Tuning the ionisation energy of Pt3Te2Se2S2 (single layer) by varying the biaxial strain in its plane

The aim of this part was to find the biaxial strain in its plane at which the ionisation energy of Pt3Te2Se2S2 (single layer) reached 5.259 eV, within 0.020 eV. To answer this, calculations were run with optB86b-vdW in VASP 6.6.1. The atomic positions and cell shapes came from an earlier relaxation with r2SCAN. Because runs were possible at -1, 0, +1 and +2 % only, the search was restricted to this set of settings.

A first run was made at +1 %. It gave 5.357 eV. The value was above the target. Since one run could not show the direction, a second run was made at 0 %, which gave 5.255 eV. This met the target of 5.259 eV within the tolerance, so the search was complete.